# Matching a chosen density among crystals that contain lithium: a worked exercise

Our target is a density of 3.2 g/cm³, with a tolerance of 0.1 g/cm³. The candidates are 12 crystals that contain lithium. We compute their densities one by one with PBE in VASP. The following table lists the mean atomic mass of each candidate, which is known beforehand.

```
candidate,structure,mean atomic mass (u)
Li4Mg8Ga3Ag,Pm-3m,33.7
LiNbWO6,R3,42.2
Li8Te3O,Pm-3m,37.9
Li4Mg3Hg,Im-3m,37.7
LiInO,P4/mmm,45.9
Li2NbCo3O8,R-3m,29.4
Li3Mg5,P3m1,17.8
Li2AgSb,Cmcm,60.9
Li2AlIn,Heusler,38.9
Li4InGe,P-6m2,35.9
Li4MoO4,I4/m,20.9
LiScCu2O4,P4/mmm,30.4
```

Earlier results give us a guide for crystals that contain lithium. The mean atomic mass and the density mostly rise together in them. So a higher mean atomic mass points to a higher density.

1. A first calculation for LiInO yields a density of 5.5 g/cm³.
2. The result exceeds the target. The next candidate should have a lower mean atomic mass. We take Li2NbCo3O8, whose mean atomic mass is 29.4 u, and obtain 5.0 g/cm³.
3. That value is too high. A lower mean atomic mass should help, so we try Li3Mg5 (17.8 u). The result is 1.4 g/cm³.
4. From the last two points, a straight line predicts a mean atomic mass of roughly 23.6 u. The nearest remaining crystal is Li4MoO4, with 20.9 u. It yields 3.3 g/cm³.

This is within the tolerance. So this crystal is the one we were looking for.